Screening crystals of four elements by effective electron mass

The task is to find, among 17 crystals of four elements, one whose effective electron mass is 0.80 mₑ within 0.08 mₑ. The effective electron mass comes from r2SCAN calculations in VASP, run for one candidate at a time.

The minimum direct gap of each candidate is already known from earlier calculations:

<table>
<tr><th>candidate</th><th>structure</th><th>minimum direct gap (eV)</th></tr>
<tr><td>La2TaNbO8</td><td>C2</td><td>4.454</td></tr>
<tr><td>Zn3Cd3Te5Se</td><td>P3m1</td><td>0.750</td></tr>
<tr><td>LaTaN2O</td><td>Fmmm</td><td>1.100</td></tr>
<tr><td>BaSrZr2O6</td><td>Cmcm</td><td>3.966</td></tr>
<tr><td>ZnCd2HgS4</td><td>Pm</td><td>1.174</td></tr>
<tr><td>ZrHfSi2Se8</td><td>C222</td><td>0.764</td></tr>
<tr><td>Sr2ZrHfO6</td><td>P4/mmm</td><td>4.338</td></tr>
<tr><td>MgZnSn2O6</td><td>R3</td><td>2.603</td></tr>
<tr><td>SrCaPCl</td><td>P4/mmm</td><td>0.434</td></tr>
<tr><td>LuScAl2Se6</td><td>P2_1/c</td><td>1.034</td></tr>
<tr><td>Al2GaSb2P</td><td>Imm2</td><td>0.875</td></tr>
<tr><td>Ba3Ti2SnO9</td><td>Cmmm</td><td>2.763</td></tr>
<tr><td>ScGa2BN4</td><td>P3m1</td><td>2.927</td></tr>
<tr><td>Ga4SeC2S</td><td>I-4</td><td>1.779</td></tr>
<tr><td>Y2SiGeO7</td><td>Cm</td><td>5.108</td></tr>
<tr><td>ZrSi2GeO8</td><td>P3</td><td>5.304</td></tr>
<tr><td>Si2GeSnO8</td><td>C2</td><td>4.114</td></tr>
</table>

The choice follows a trend seen in earlier results for crystals of four elements: those with a larger minimum direct gap mostly have a larger effective electron mass as well.

First up is SrCaPCl. Its effective electron mass comes out at 0.25 mₑ. The last result lies below the target. Going to a larger minimum direct gap, the choice is Ga4SeC2S with 1.779 eV, giving 0.30 mₑ. To bring the value up, the next candidate has a larger minimum direct gap: ScGa2BN4 (2.927 eV). The result is 0.77 mₑ. The value is acceptably close to 0.80 mₑ, which makes this crystal the answer.